The question is which of 11 crystals of three elements has a c-axis thermal expansion coefficient at 300 K of 25.53 ×10⁻⁶/K, to within 0.60 ×10⁻⁶/K. The c-axis thermal expansion coefficient at 300 K is calculated for one candidate at a time with VASP 6.6.1 at the LDA level.

Earlier calculations give the bulk modulus of each candidate, as listed in the table below.

```
candidate,bulk modulus (GPa)
NaYSe2,45.61
NaCoO2,169.91
Ca2PI,41.11
Ba2NCl,51.69
CdGeN2,204.47
Ca2AsI,38.10
CuScO2,161.60
ZnGeN2,230.90
NaYS2,53.47
NaInO2,109.75
Sr2NCl,60.55
```

Earlier results for crystals of three elements show that those with a higher bulk modulus mostly have a smaller c-axis thermal expansion coefficient at 300 K, and this guides the choice of candidate. First in line is NaCoO2, with a calculated c-axis thermal expansion coefficient at 300 K of 15.42 ×10⁻⁶/K. The next candidate, NaInO2, has a lower bulk modulus, namely 109.75 GPa, since the last result was too low. Its value is 20.29 ×10⁻⁶/K. A linear estimate places the target at a bulk modulus of about 45.02 GPa, and the remaining candidate nearest to it is NaYSe2, whose bulk modulus is 45.61 GPa. Its result is 25.92 ×10⁻⁶/K. The result agrees with the target of 25.53 ×10⁻⁶/K to within the tolerance, so this crystal is the one required.